We have been determining, by calculation with PBEsol in the unnamed plane-wave code, which strain along [11-20] under uniaxial stress gives SiC (P3m1) a density of 3.16 g/cm³ to within 0.01 g/cm³. The set of settings we were able to run comprises -3, -1.5, 0, +1.5 and +3 % and nothing else.

A first run at 0 % yielded 3.22 g/cm³. The value obtained so far was too high, and since stretching a crystal usually lowers its density, the search moved to +1.5 %, which gave 3.19 g/cm³.

A straight line through the last two runs reaches the target at about +3.0 %. The nearest available setting is +3 %, and the run there gave 3.16 g/cm³. This lies within the tolerance, so the search ended here after three runs.